The task is to find, among 13 single layers, one with a minimum direct gap of 1.500 eV, give or take 0.070 eV. Each candidate is calculated in turn with rVV10 in the unnamed plane-wave code. The following table shows the mean nearest-neighbour distance of each candidate. These values come from earlier calculations.

```
candidate     mean nearest-neighbour distance (Å)
SnAs2Te2Se2                                 2.844
ScSiSe3                                     2.401
ScNb2InSe4S4                                2.514
TiGeTe6                                     2.834
SnTe                                        2.965
WMoO6                                       1.791
HfTiGe2Te8                                  2.764
MoTeSe                                      2.640
ThTe2I2                                     3.036
Al2Se5                                      2.447
Bi2Te3                                      3.146
MoO3                                        1.776
SbS2                                        2.327
```

In earlier results for single layers, those with a larger mean nearest-neighbour distance mostly had a smaller minimum direct gap. This rule shapes which candidate comes next.

1. The first calculation is for ScNb2InSe4S4. It yields 0.235 eV.
2. The result falls short. We turn to a crystal with a smaller mean nearest-neighbour distance: MoO3, at 1.776 Å. Its result is 2.621 eV.
3. The result is too high. The next pick is Al2Se5, with a larger mean nearest-neighbour distance of 2.447 Å. It returns 1.533 eV.

This crystal matches 1.500 eV closely enough. The search is over.